## Density of states near the Fermi level of Pd (fcc) as a function of share of Pd replaced by Ta

The aim is to find the share of Pd replaced by Ta at which Pd (fcc) has a density of states near the Fermi level of 1.077 states/eV per atom to within 0.020 states/eV per atom. Each run is an HSE06 calculation in the unnamed code. Runs are restricted to 0, 1.85, 3.7 and 6.25 %, with no intermediate settings possible.

A first calculation at 6.25 % returns 0.883 states/eV per atom.

Too low a value from the first run, made at the outermost setting, leaves one side to search. Running 1.85 % next yields 1.220 states/eV per atom.

The last two runs, joined by a straight line, point to about 3.7 %. At 3.7 %, the nearest setting available, the result is 1.090 states/eV per atom.

The tolerance is met, and the search concludes.